Among 9 crystals that contain tantalum, a crystal with a density of states near the Fermi level of 1.26 states/eV per atom (tolerance 0.02 states/eV per atom) was sought. Each candidate was calculated in turn with PBE in CP2K.

Earlier calculations had given the following values of mean nearest-neighbour distance for the candidates.

| candidate | structure | mean nearest-neighbour distance (Å) |
|---|---|---|
| Zr2TaWSi4 | Pmmm | 2.62 |
| TaVH | Cm | 1.84 |
| ZrTa2 | I4/mmm | 2.87 |
| Ta4Ge3 | R3m | 2.82 |
| TaW | CsCl type | 2.80 |
| TaNi2 | I4/mmm | 2.60 |
| TaW7 | C2/m | 2.74 |
| TaAl | P-3m1 | 2.83 |
| HfTaPb2O6 | P4/mmm | 2.20 |

Among crystals that contain tantalum, earlier data showed mean nearest-neighbour distance and density of states near the Fermi level mostly rising together: a larger mean nearest-neighbour distance usually meant a higher density of states near the Fermi level. Candidates were picked accordingly. A first calculation for TaW returned 0.73 states/eV per atom. Too low. The next candidate, ZrTa2, had a larger mean nearest-neighbour distance (2.87 Å) and gave 1.27 states/eV per atom. The requirement was met, and no further crystals were examined.